Finding the strain along [0001] under uniaxial stress that gives KNbO3 (R3m) a chosen band gap

Calculations with PBE, run in VASP 6.6.1, can tell us at which strain along [0001] under uniaxial stress the band gap of KNbO3 (R3m) comes to 2.58 eV, within a tolerance of 0.01 eV. It helps to keep in mind that the calculations cover just -2, -1, 0, +1 and +2 %, and nothing beyond these settings.

A first calculation at 0 % yields 2.46 eV.
That is too low, and a single run does not show which way to move, so a second run is made at −1 %. It gives 2.40 eV.
The last two points, joined by a straight line, suggest about +2.0 %. So the next run is at +2 %, the nearest setting, with a result of 2.58 eV.
That result lies within the tolerance, and the search ends here, after three runs.